It is to be determined at which pressure the mean nearest-neighbour distance of CsPbHCO3 (P-6m2) reaches 1.828 Å, within 0.002 Å. This is answered by calculations with r2SCAN in VASP 6.6.1. Runs are possible at the following settings only: 0, 1.5, 3 and 4.5 GPa.

A first calculation at 3 GPa yields 1.841 Å.

The value obtained so far is too high. Since pressure usually brings the atoms closer together, the next run is made with 4.5 GPa, which gives 1.828 Å. This is within the tolerance around the target of 1.828 Å, and the search is ended after two runs.